**Tuning the mean nearest-neighbour distance of MgF2 (fluorite) by pressure**

For MgF2 (fluorite), the mean nearest-neighbour distance depends on the pressure. Using MACE-MPA-0 in MACE, we search for the pressure that gives 2.111 Å, within 0.005 Å. Consider only 0, 4, 8 and 16 GPa, since runs at any other setting are not possible here.

At 0 GPa, the calculation yields 2.152 Å. With the value too high, the next setting is chosen on the side indicated by the fact that pressure usually brings the atoms closer together. This is 4 GPa, and the result is 2.125 Å. Right direction, too small a step. At 8 GPa the calculation gives 2.102 Å. The search ends without a setting that meets the target 2.111 Å. The results for the neighbouring settings 4 GPa and 8 GPa bracket it, yet both lie outside the tolerance. Setting 8 GPa comes closest, with 2.102 Å. By linear interpolation, the target would be reached at about 6.4 GPa.